Using PET-OMat-S in UPET, we search for the biaxial strain in the (001) plane at which the density of Y3ReB7 (Cmcm) comes to 6.72 g/cm³, allowing a deviation of 0.01 g/cm³. We can run the calculation only at -2.4, -1.6, -0.8 and 0 %.

The first run, at -2.4 %, gives 6.97 g/cm³.

So far the value is too high. Given that stretching a crystal usually lowers its density, the search turns to -1.6 %, where the calculation yields 6.89 g/cm³.

A straight line through the last two runs reaches the target at about +0.10 %. The nearest available setting is 0 %, and it gives 6.72 g/cm³.

Here the result reaches the target of 6.72 g/cm³ within the tolerance, and the search ends.